## A search over biaxial strain in the (0001) plane for a target minimum optical phonon frequency of Na3BrCl2 (P-6m2)

We want to find the biaxial strain in the (0001) plane at which the minimum optical phonon frequency of Na3BrCl2 (P-6m2) reaches 66.1 cm⁻¹, within 0.9 cm⁻¹. To answer this, we run calculations with PBEsol in the unnamed code. We can only run the calculations at -3, -1.5, 0, +1.5 and +3 %.

At 0 %, our first run yields 62.1 cm⁻¹.

This is too low, and one run does not show which way to move, so we make a second run at −3 %. It gives 69.3 cm⁻¹.

From a linear estimate based on the last two runs, we expect the target near −1.7 %. We run at −1.5 %, the closest available setting, and obtain 66.6 cm⁻¹.

Since the value is within the tolerance, the search ends.